### Finding the strain along the line at right angles to a shortest lattice vector under uniaxial stress that gives GaSe (single layer) a set band gap

Using the unnamed code with PBE, we change the strain along the line at right angles to a shortest lattice vector under uniaxial stress for GaSe (single layer) until its band gap lies within 0.030 eV of 1.540 eV. Only -3, -1.5, 0, +1.5 and +3 % are available as settings for the runs.

Starting point: 0 %, giving 1.808 eV. The result is above the target, and the direction to move is not yet known. A run at -1.5 % gives 1.927 eV. A linear estimate based on the last two runs gives about +3.4 %. The closest setting available is +3 %, with 1.533 eV. That meets the target 1.540 eV within the tolerance. Search complete after three runs.